Among 10 crystals that contain silicon, I searched for one whose mean nearest-neighbour distance is 2.424 Å to within 0.030 Å. Each candidate was calculated separately with SevenNet-l3i5 in SevenNet 0.13.0. The table below lists the mean atomic mass of each candidate, which was already known.

| candidate | mean atomic mass (u) |
|---|---|
| MoSi2C3 (P3m1) | 31.36 |
| Si8Ge3C5 (Pm) | 31.41 |
| NiPd2RuSi4 (Pm) | 60.62 |
| NaLaSi2O6 (P4/mmm) | 31.41 |
| Zr3SiO8 (P4/mmm) | 35.81 |
| Si3Sn (R3m) | 50.74 |
| VWSi4 (C2/m) | 57.85 |
| Hf2Co4SiGe3 (Amm2) | 83.87 |
| W2Si3Ge (Amm2) | 87.43 |
| Pt4SiGe3 (Pm) | 128.29 |

To choose among the candidates, I rely on earlier results for crystals that contain silicon, which show that those with a higher mean atomic mass mostly have a larger mean nearest-neighbour distance.

Starting candidate: VWSi4, result 2.579 Å. The result is above the target. Next came Zr3SiO8, with a lower mean atomic mass of 35.81 u, which gave 2.151 Å. By a linear estimate from the last two results, the target corresponds to a mean atomic mass near 49.87 u. The closest candidate left is Si3Sn, at 50.74 u. It gave 2.444 Å. This is the crystal the search was meant to find, and no further candidates need checking.